Adjustment of biaxial strain in the (0001) plane to meet a minimum direct gap specification for NaBiS2 (R-3m)

To find the biaxial strain in the (0001) plane that brings the minimum direct gap of NaBiS2 (R-3m) to 1.41 eV (within 0.01 eV), a series of LDA calculations was run in SIESTA. Runs are available only at -1.6, -0.8, 0, +0.8 and +1.6 %.

At +1.6 %, the starting point, the result is 1.35 eV. The first run used the setting at one end of the range, and its value came out too low. Only settings on one side remain, so +0.8 % is next. It gives 1.41 eV. That is within tolerance of the target, so the search stops here.